Searching crystals that contain gallium for a target bulk modulus

Among 13 crystals that contain gallium, we look for one with a bulk modulus of 57 GPa within 5 GPa, calculating the bulk modulus with r2SCAN in VASP for one candidate at a time. Previous calculations already determine the formation energy for every candidate, which the table summarises.

| candidate | structure | formation energy (eV/atom) |
|---|---|---|
| Al3GaSb3As | R3m | −0.31 |
| GaAgHg2Se2S2 | Fmm2 | −0.40 |
| GaInN2 | Pmc2_1 | −0.37 |
| Ga3SbAsP | Imm2 | −0.35 |
| GaB2SbAs2 | P3m1 | 0.05 |
| AlGaInSb3 | P3m1 | −0.22 |
| Ga3SbP2 | P3m1 | −0.34 |
| MgTiGaIr | F-43m | −0.66 |
| Al4GaAs3N2 | I-4m2 | −0.56 |
| Ba2GaOsO6 | Fm-3m | −2.26 |
| GaBP2 | R3m | −0.23 |
| GaInHgTe4 | I-4 | −0.38 |
| GaAlN2 | Cm | −1.18 |

The choice follows a trend from earlier results for crystals that contain gallium: where the formation energy is higher, the bulk modulus is mostly lower.

Our first calculation, for GaInHgTe4, gives a bulk modulus of 29 GPa. The value falls short of the target, so we move to MgTiGaIr, whose formation energy of −0.66 eV/atom is lower. It gives 162 GPa. The last two results, joined by a straight line, point to a formation energy of about −0.44 eV/atom. Among the candidates left, GaAgHg2Se2S2 with −0.40 eV/atom is nearest, and its result is 57 GPa. The value lies within the tolerance, so this is the crystal in question and no further candidates need checking.